### Step by step: screening crystals of space group Fd-3m for their elastic constant C44

We want to find, among 12 crystals of space group Fd-3m, a crystal with an elastic constant C44 of 56 GPa, allowing 2 GPa either way. The elastic constant C44 is calculated for one candidate after another with PET-MAD-S 1.6 in UPET. From earlier calculations, we already know the mean nearest-neighbour distance of each candidate. They are listed here.

| candidate | mean nearest-neighbour distance (Å) |
|---|---|
| LiAl | 2.743 |
| Ga3Te4 | 2.736 |
| GeO2 | 1.713 |
| Al3Te4 | 2.716 |
| AlCd | 2.937 |
| TiS2 | 2.427 |
| SnSe2 | 2.721 |
| CsW2N6 | 2.158 |
| In3Te4 | 2.906 |
| Al3S4 | 2.342 |
| Zn3O4 | 1.974 |
| LiCd | 2.888 |

A useful pattern from earlier results: among crystals of space group Fd-3m, a larger mean nearest-neighbour distance mostly comes with a lower elastic constant C44. We will use this as a guide.

First up is Al3S4, for which we obtain 46 GPa.

Since the value falls short, we look for a smaller mean nearest-neighbour distance. CsW2N6 has 2.158 Å, and its result is 27 GPa.

The rule of thumb did not hold for CsW2N6, whose result moved away from the target. Other things besides the mean nearest-neighbour distance play a role, so the search goes on. To bring the value up toward the target, we try GeO2, with a smaller mean nearest-neighbour distance of 1.713 Å. The result is 56 GPa.

This lies within the tolerance, so the search ends with this crystal.